Search for a target mean nearest-neighbour distance among crystals of space group I4/mmm

Which of 10 crystals of space group I4/mmm has a mean nearest-neighbour distance of 2.924 Å, within 0.030 Å? The mean nearest-neighbour distance is calculated for one candidate at a time with PBEsol in GPAW 26.7.0. Each candidate's mean atomic mass, known in advance, is given below.

| candidate | mean atomic mass (u) |
|---|---|
| ZrAgGe | 90.57 |
| ZnHg3 | 166.79 |
| Cs2PdF4 | 64.03 |
| Ba | 137.33 |
| CsMn2P2 | 60.95 |
| TiGa3 | 64.26 |
| Mg2CdO3 | 34.84 |
| ZrAu2 | 161.72 |
| MnFe2Pt | 90.43 |
| TlCu2Te2 | 117.33 |

Among crystals of space group I4/mmm, a higher mean atomic mass has mostly gone with a larger mean nearest-neighbour distance in earlier results. The choice of candidates follows this rule.

For Cs2PdF4, the first candidate, the mean nearest-neighbour distance comes out as 2.374 Å.

Since the value is too low, TlCu2Te2 follows, with its higher mean atomic mass of 117.33 u. The result is 2.776 Å.

From the last two results, a linear estimate gives a mean atomic mass of about 136.95 u. The closest candidate left is Ba (137.33 u), which gives 4.237 Å.

The results so far and the search rule place the sought crystal at a mean atomic mass between 117.33 u and 137.33 u, but none of the remaining candidates falls in this range. The closest result, 2.776 Å, was obtained for TlCu2Te2.